Here I try to find, out of 12 crystals of space group P3m1, one whose density of states near the Fermi level is 0.21 states/eV per atom within 0.02 states/eV per atom. Each candidate is calculated separately with rVV10 in VASP 6.6.1. The mean atomic mass of each candidate is already known and is listed below.

| candidate | mean atomic mass (u) |
|---|---|
| TaNbN | 95.95 |
| GePbSe3 | 103.35 |
| Si3Sn2Pb2C3 | 77.21 |
| AlBPN | 20.69 |
| Ti2CrSe2S4 | 48.21 |
| HfWTe2S2 | 113.61 |
| ZrWTe3S | 114.99 |
| V3GeSnC3 | 47.52 |
| Cd2FeBr5Cl | 79.52 |
| AlBCS | 20.47 |
| TaSi3Ge2C2 | 54.31 |
| ReMoTe3S | 116.17 |

Among crystals of space group P3m1, those with a higher mean atomic mass have mostly shown a higher density of states near the Fermi level in earlier results. I relied on this when selecting candidates. I start with Ti2CrSe2S4, whose density of states near the Fermi level comes out at 0.42 states/eV per atom. To bring the value down, I pick AlBPN, with a lower mean atomic mass (20.69 u), and get 0.22 states/eV per atom. This is the crystal I was looking for.